**Tuning the electron affinity of Zn2SiO4 (I-42d) by thickness of a film with (110) faces**

Calculations with PBEsol, run in VASP, were set up to find the thickness of a film with (110) faces at which the electron affinity of Zn2SiO4 (I-42d) reached 4.86 eV, give or take 0.03 eV. Only a fixed set of settings was available for the simulations: 5, 7.5, 9.9 and 12.4 Å.

Starting at 12.4 Å, the calculation returned 5.52 eV. The first run had used the setting at one end of the range, and its value came out too high. That left only settings on one side, so the next run used 7.5 Å, which gave 5.33 eV. Since the last step had not gone far enough, a run at 5 Å followed. It gave 4.87 eV. This result fell within the tolerance, so no further runs were needed. In all, the search took three runs.